## Pressure required for a target density in Ca (fcc)

Calculations with PBE, carried out in the unnamed code, were used to determine the pressure at which the density of Ca (fcc) equals 1.97 g/cm³ within 0.04 g/cm³. The search is restricted to the computed settings, namely -2, -1, 0, 0.3, 3, 5 and 9 GPa.

Starting at 0 GPa, the value obtained is 1.58 g/cm³.

As pressure raises the density, and the value obtained so far was too low, the search continued with 5 GPa. The result was 1.95 g/cm³. This is within the tolerance, and the search ends here.